## Finding the thickness of a film with (0001) faces that gives Fe3Re (P6_3/mmc) a target mean nearest-neighbour distance

At which thickness of a film with (0001) faces does the mean nearest-neighbour distance of Fe3Re (P6_3/mmc) come to 2.480 Å, within 0.004 Å? This was determined from SevenNet-l3i5 calculations in SevenNet. Runs can only be performed at the following settings: 4, 6, 8 and 10 Å.

At 4 Å, a value of 2.358 Å is obtained.

The first run was made at an extreme of the available settings, and its result was too low. Only settings on one side therefore remain, so 6 Å was tried next. This gave 2.470 Å.

The direction was correct but the step was too short. At 10 Å, further along, 2.491 Å is obtained.

The target is bracketed by 6 Å and 10 Å. At 8 Å, which lies between them, 2.482 Å is obtained.

The result is close enough to the target of 2.480 Å, and four runs were needed in total.